**Biaxial strain in the (0001) plane required for a target volume per atom in MnSnO3 (R-3)**

Calculations with rigid-ion Morse in LAMMPS are used to find the biaxial strain in the (0001) plane at which MnSnO3 (R-3) has a volume per atom of 12.64 Å³, within 0.04 Å³. No settings other than -3, -1.5, 0, +1.5 and +3 % can be used for runs.

The initial calculation is performed at 0 % and yields 12.16 Å³.

Because stretching a crystal usually gives it more volume, and the value so far is too low, the search was moved to +1.5 %. A value of 12.38 Å³ was found.

The last two runs, joined by a straight line, point to about +3.3 %. The nearest setting that can be used is +3 %, where 12.61 Å³ is found.

This is within the tolerance, and the search ends after three runs.